We search among 11 crystals of three elements for one with a minimum direct gap of 3.35 eV within 0.10 eV, computing one candidate at a time with WC in GPAW. We first relax all structures with PBEsol and then run the calculations on them. The candidates and their known mean atomic mass are:

```
candidate	structure	mean atomic mass (u)
Sc3InN4	Pm-3m	38.21
GaAlN2	R3m	31.18
Zn2CdS3	Imm2	56.56
PbZrO3	I4/m	69.28
Si3Ge3N8	Pm	29.59
SrZrO3	Cmcm	45.37
SnPbO3	cubic perovskite	74.78
HfSnO4	P-4m2	60.20
CoSbS	P2_13	70.92
Li3PO4	I-42m	14.47
Si3SnO8	R3m	27.58
```

Among crystals of three elements, a higher mean atomic mass has mostly gone together with a smaller minimum direct gap in earlier results, and the search makes use of this.

Candidate one is CoSbS, which yields 0.73 eV. Too low. Next comes Sc3InN4, with a lower mean atomic mass of 38.21 u. We obtain 0.66 eV. With Sc3InN4 we move away from the target despite its mean atomic mass. We keep searching. Since the result is too low, we go to a lower mean atomic mass: Si3SnO8, at 27.58 u, gives 3.25 eV. This crystal matches the target of 3.35 eV, and the search stops after three runs.